In this exercise we ask at which biaxial strain in the (010) plane the volume per atom of YScTa2O8 (P2) reaches 12.335 Å³, within 0.010 Å³. We answer the question with r2SCAN calculations in VASP. The calculations in this exercise can only be run at the following settings: -0.75, 0, +0.75 and +1.5 %.

Our first run is at -0.75 %, and it comes out at 12.148 Å³.

Since the value is too low and stretching a crystal usually gives it more volume, there is no need to test settings on the other side. The next run, at +0.75 %, produces 12.331 Å³. That is close enough to the target of 12.335 Å³, and the search stops after two runs.